Using r2SCAN in VASP, the strain along [0001] under uniaxial stress is varied until the volume per atom of In2AsN (R3m) lies within 0.020 Å³ of 21.588 Å³. Only the settings -2, -1, 0, +1 and +2 % were available for the runs.

A first run is made at 0 % and gives 21.493 Å³. So far the result is too low, and because stretching a crystal usually gives it more volume, the search moves to +2 %. There the calculation gives 21.678 Å³. Drawing a straight line through the last two results puts the target at about +1.0 %. Of the available settings, +1 % is nearest, and it gives 21.584 Å³. Here the target of 21.588 Å³ is met within the tolerance, after three runs in total.